## Crystals that contain molybdenum: looking for a chosen minimum direct gap

This search covers 11 crystals that contain molybdenum. The goal is a minimum direct gap of 1.081 eV within 0.040 eV, and we calculate candidates one at a time using r2SCAN+rVV10 in VASP.

Earlier calculations give the volume per atom of each candidate, listed below.

| candidate | volume per atom (Å³) |
|---|---|
| WMo3S8 (Pmm2) | 18.1 |
| Mo2TeSeS2 (P3m1) | 20.3 |
| Hg2MoO4 (C2/c) | 16.1 |
| MoSnS4 (P-6m2) | 20.2 |
| MoSeS (R3m) | 19.2 |
| MoTe2 (P6_3/mmc) | 25.8 |
| WMo3Se8 (Pmm2) | 20.8 |
| W3MoS8 (Imm2) | 18.1 |
| CrMoO6 (Amm2) | 13.8 |
| W2Mo2Se7S (P3m1) | 20.4 |
| Mo4Te4Se3S (Pm) | 22.8 |

In earlier results for crystals that contain molybdenum, the ones whose volume per atom is larger mostly have a minimum direct gap that is smaller, so the volume per atom is a useful guide here. The search begins with WMo3Se8. Its minimum direct gap is 1.322 eV. The value lies above the target, and Mo4Te4Se3S, whose volume per atom of 22.8 Å³ is larger, is tried next. The result is 1.062 eV. That meets the target: Mo4Te4Se3S gives 1.062 eV, close enough to 1.081 eV. This took two runs.